For PtSi (Pnma), we seek the share of Pt replaced by Pd that yields a lattice parameter a of 5.5759 Å to within 0.0020 Å, by means of r2SCAN calculations in the unnamed code. The settings considered here are limited to 0, 25, 50, 75 and 100 %.

The search begins at 0 %, where the value is 5.6175 Å. With the extreme setting yielding an excessive value in the first run, the remaining candidates all lie on a single side. The subsequent calculation at 25 % returns 5.5936 Å. A linear estimate based on the last two runs places the target near 44 %. The closest setting available is 50 %, which yields 5.5747 Å. The search is complete: 50 % gives 5.5747 Å, meeting the target after three runs.